This entry records a search for the pressure that brings the volume per atom of ZnHgS2 (P3m1) to 21.855 Å³, with a tolerance of 0.040 Å³. Each run uses Stillinger-Weber in LAMMPS. Results can only be obtained for 0, 1, 2 and 3 GPa.

Starting at 0 GPa, the result is 22.313 Å³.

At this stage the result is too high. It is known that pressure lowers the volume per atom, so the search moved to 2 GPa, which gave 21.829 Å³. The result is within the tolerance, and no further runs are needed.